**Adjusting strain along [001] under uniaxial stress to reach a chosen mean nearest-neighbour distance in GaCuW2O8 (P2)**

Aim of this series: the strain along [001] under uniaxial stress giving GaCuW2O8 (P2) a mean nearest-neighbour distance of 1.8764 Å within 0.0005 Å, found from runs with PBEsol in the unnamed plane-wave code. Only the settings -3.6, -2.4, -1.2 and 0 % were available for runs.

First run at 0 %: 1.8829 Å.

So far the result was too high. It is known that stretching a crystal usually moves its atoms apart. On that basis -2.4 % was chosen next. It gave 1.8762 Å. The run at -2.4 % gave 1.8762 Å, which met the target of 1.8764 Å. This took two runs.